This section looks for one among 10 crystals of the CdI2 type with a minimum optical phonon frequency of 55.7 cm⁻¹, within 10.0 cm⁻¹. Candidates are calculated one at a time with PBE+D3(BJ) in VASP 6.6.1.

The table below lists the volume per atom of each candidate. These values come from earlier calculations.

| candidate | volume per atom (Å³) |
|---|---|
| PtSe2 | 19.784 |
| SnO2 | 13.676 |
| MgI2 | 33.491 |
| MgF2 | 11.988 |
| MgCl2 | 22.070 |
| PbI2 | 41.834 |
| MgBr2 | 26.302 |
| ZrS2 | 21.787 |
| RhTe2 | 23.238 |
| SiS2 | 17.668 |

The choice is guided by earlier results. For crystals of the CdI2 type, those with a larger volume per atom mostly show a lower minimum optical phonon frequency.

1. PtSe2 is the first candidate. Its minimum optical phonon frequency is 160.1 cm⁻¹.
2. Since this is too high, MgBr2 is chosen next. Its volume per atom, 26.302 Å³, is larger. It gives 93.3 cm⁻¹.
3. A linear estimate from the last two results places the target near a volume per atom of 29.971 Å³. The closest remaining candidate is MgI2 (33.491 Å³). It gives 66.6 cm⁻¹.
4. The result is too high. The next candidate is PbI2, with a larger volume per atom of 41.834 Å³. It gives 61.2 cm⁻¹.

That matches the target. No further crystal needs to be checked.